Task: find, among 12 silicon-doped crystals, a crystal whose substitution energy is 4.44 eV (tolerance 0.20 eV). Method: MACE-MPA-0, program: MACE, one candidate per run.

Previous calculations provide the change in volume per atom of all candidates. They are collected in the following table.

| candidate | crystal structure | defect | change in volume (%) |
|---|---|---|---|
| Al3Pd4Ge | R3 | Si-doped, cell of 32 atoms | -0.634 |
| YPtBi | half-Heusler | Si-doped, cell of 24 atoms | -2.058 |
| GaIn2Te2Se | P3m1 | Si-doped, cell of 24 atoms | -0.165 |
| AlAg | Pm | Si-doped, cell of 32 atoms | -0.282 |
| TiAlCu6 | Pmm2 | Si-doped, cell of 32 atoms | -0.501 |
| GaB2As3 | P3m1 | Si-doped, cell of 24 atoms | 4.398 |
| Al4PN3 | Pm | Si-doped, +1.5% biaxial strain in the (001) plane, cell of 32 atoms | 3.227 |
| TaNb2AsP2 | Cm | Si-doped, cell of 36 atoms | 0.490 |
| TiHgN2 | P3m1 | Si-doped, cell of 36 atoms | 2.843 |
| Li4Zn4As3P | P-43m | Si-doped, cell of 48 atoms | 0.666 |
| Sc2InN3 | P-3m1 | Si-doped, cell of 24 atoms | 6.122 |
| Li3P | P6_3/mmc | Si-doped, cell of 24 atoms | 2.609 |

Earlier results for silicon-doped crystals show that those with a larger change in volume per atom mostly have a higher substitution energy. This guides the choice of the next candidate.

For Si-doped TiHgN2, the first candidate, the calculated substitution energy is 2.87 eV. Too low, so a larger change in volume per atom is chosen: Si-doped GaB2As3, at 4.398 %. Result: -0.16 eV. Si-doped GaB2As3 breaks the rule of thumb: its result is further from the target. Other factors than the change in volume per atom matter here. The search continues. To raise the result, Si-doped Sc2InN3 is taken next, with a larger change in volume per atom of 6.122 %. It gives 4.51 eV. This crystal meets the target 4.44 eV within the tolerance, so it is the one sought. The search ends after three runs.